## Tuning the volume per atom of BiSbTe2 (P3m1) through the biaxial strain in the (0001) plane

This search targets a volume per atom of 32.898 Å³ (within 0.050 Å³) for BiSbTe2 (P3m1) by varying the biaxial strain in the (0001) plane. All runs use SevenNet-l3i5+D3(BJ) in SevenNet. Calculations were feasible at -1.2, 0, +1.2 and +2.4 % and at no other setting.

The initial run at 0 % gives a value of 32.510 Å³.

At this point my result was too low. It is known that stretching a crystal usually gives it more volume, so the next setting I chose was +1.2 %, and it yielded 32.769 Å³.

Moving on in the same direction to +2.4 %, since the last step fell short, I find 32.997 Å³.

I end this search without a suitable setting. The target of 32.898 Å³ falls between the results of the neighbouring settings +1.2 % and +2.4 %, and both lie outside the tolerance. The better of them is +2.4 %, giving 32.997 Å³. A straight-line estimate between them puts the target near +1.9 %.